# Screening crystals that contain aluminium for a target minimum optical phonon frequency

Among 14 crystals that contain aluminium, we look for one whose minimum optical phonon frequency is 107.81 cm⁻¹, give or take 5.00 cm⁻¹, using PET-OMat-S in UPET to calculate one candidate after another. The following table lists the bulk modulus of the candidates, known from earlier calculations.

```
candidate           bulk modulus (GPa)
Al2GaAs3 (Imm2)                   64.2
Al2SbAs (R3m)                     56.7
Ta3Al5 (P4/mmm)                  140.4
V6AlSiC4 (P-6m2)                 198.8
Sc2AlIn3N6 (P31m)                136.4
Al2CoRu (Heusler)                184.7
AlIn7Sb2As6 (Pm)                  46.0
Nb2AlCoS2 (Pm)                   143.9
Al2GaIn2Sb5 (Imm2)                42.4
Al7Pd3 (Im-3m)                   109.0
Al2NiAg (P-6m2)                   96.3
YVAl6 (I4mm)                      88.3
AlMo3 (Immm)                     203.7
AlIn2BAs4 (P3m1)                  60.8
```

A pattern from earlier results for crystals that contain aluminium helps here: those whose bulk modulus is higher mostly have a minimum optical phonon frequency that is higher.

First up is Al2CoRu, which gives 209.29 cm⁻¹.

The result lies above the target. We move to a crystal with a lower bulk modulus, Al2GaAs3 (64.2 GPa), and get 83.43 cm⁻¹.

A straight line through the last two results puts the target at a bulk modulus of about 87.5 GPa. Of the crystals left, YVAl6 comes nearest, at 88.3 GPa, and gives 123.43 cm⁻¹.

With a target of 107.81 cm⁻¹, the search comes up empty. Judging by the results and the rule that shaped the search, a suitable crystal would need a bulk modulus between 64.2 GPa and 88.3 GPa. Among the candidates not yet tried, none lies in that band. The nearest result remains that of YVAl6, at 123.43 cm⁻¹.